At which pressure does the lattice parameter c of Si2SnC (Pmm2) reach 7.666 Å, within 0.030 Å? This is answered with PET-OMat-S calculations in UPET 0.3.1. Calculations can be carried out only at the following settings: 0, 1.5, 3 and 4.5 GPa.

The first run, at 0 GPa, gives 7.837 Å. At this stage the value is too high. Given that pressure usually shortens the lattice parameters, 3 GPa is the setting to try next, and it gives 7.486 Å.

From a linear estimate through the last two runs, the target lies near 1.5 GPa. The run at 1.5 GPa, the closest available, gives 7.687 Å. This meets the target of 7.666 Å within the tolerance, and no further runs are needed after three runs.